**Selecting crystals of four elements by formation energy**

Which of 9 crystals of four elements has a formation energy of -3.25 eV/atom, within 0.10 eV/atom? The formation energy is calculated with vdW-DF-cx in SIESTA 5.4.2, one candidate at a time. Earlier calculations provide the mean nearest-neighbour distance for all candidates, as shown here.

```
candidate	mean nearest-neighbour distance (Å)
MgBe3Te2S2 (R3m)	2.301
TiPd4Te6Se4 (P3m1)	2.655
ZnAg2SnS4 (I-4)	2.397
Ge2Pb2Se7S (Cm)	2.635
TiPt4Te6Se4 (P3m1)	2.654
Cs4ZnHgCl8 (Pm)	2.699
TiIr3Si3Ge (Pm)	2.437
LaSc2AlO6 (R3)	2.004
Cd6TeSe2S3 (P31m)	2.592
```

Earlier results for crystals of four elements show that those with a larger mean nearest-neighbour distance mostly have a higher formation energy. This trend guides the choice of candidates, and it applies only to crystals of four elements.

The search begins with TiPt4Te6Se4, whose formation energy comes out at -0.36 eV/atom. Above target, so a smaller mean nearest-neighbour distance is needed. LaSc2AlO6, at 2.004 Å, gives -3.70 eV/atom. Below target, so a larger mean nearest-neighbour distance is needed. MgBe3Te2S2, at 2.301 Å, gives -0.73 eV/atom. The search did not find the wanted crystal. Its mean nearest-neighbour distance should fall between 2.004 Å and 2.301 Å, going by the rule followed and the results from three runs. No candidate left untried lies in that interval. The closest result was for LaSc2AlO6, with -3.70 eV/atom.